## Matching a given elastic constant C11 among crystals of space group Fm-3m

The aim is to find which of 9 crystals of space group Fm-3m has an elastic constant C11 of 92.5 GPa, within 9.0 GPa. The elastic constant C11 is calculated for one candidate at a time with PBEsol in GPAW.

Earlier calculations give the following values of mean nearest-neighbour distance for the candidates.

| candidate | mean nearest-neighbour distance (Å) |
|---|---|
| Cs2TeI6 | 3.193 |
| Ba2NiWO6 | 2.127 |
| Ba2YBiO6 | 2.288 |
| Rb2SnCl6 | 2.691 |
| K2TaNbO6 | 2.156 |
| CaMnF6 | 1.865 |
| Hg3Bi | 3.194 |
| Rb2WCl6 | 2.607 |
| Cs2SnBr6 | 2.889 |

In selecting candidates, use was made of the observation that crystals of space group Fm-3m with a larger mean nearest-neighbour distance mostly have a lower elastic constant C11, according to earlier results.

The first calculation, for Rb2SnCl6, yields an elastic constant C11 of 20.6 GPa. The value falls short of the target. The next candidate therefore has a smaller mean nearest-neighbour distance: Rb2WCl6, at 2.607 Å, which gives 23.6 GPa. To raise the result, a candidate with a smaller mean nearest-neighbour distance is selected: Ba2YBiO6 (2.288 Å), giving 254.5 GPa. The search ended without a result. On the evidence of the computed values and the rule that guided the selection, the sought crystal would have a mean nearest-neighbour distance between 2.288 Å and 2.607 Å, but none of the remaining untried candidates falls within that range. The closest value obtained was that of Rb2WCl6, at 23.6 GPa.